Our target is a minimum direct gap of 1.47 eV for Ag2Se (Pn-3m), with a tolerance of 0.01 eV. The setting we vary is the pressure, and each run uses LDA in PySCF. Calculations are available only at the following settings: 0, 0.5, 1 and 1.5 GPa.

The first run, at 0.5 GPa, gives 1.42 eV. The result lies below the target. A second run at 0 GPa is needed to find the direction, and it gives 1.39 eV. Fitting a straight line to the last two runs places the target at about 1.33 GPa. We take 1.5 GPa, the nearest available setting, which yields 1.47 eV. This meets the target within the tolerance, and the search is complete after three runs.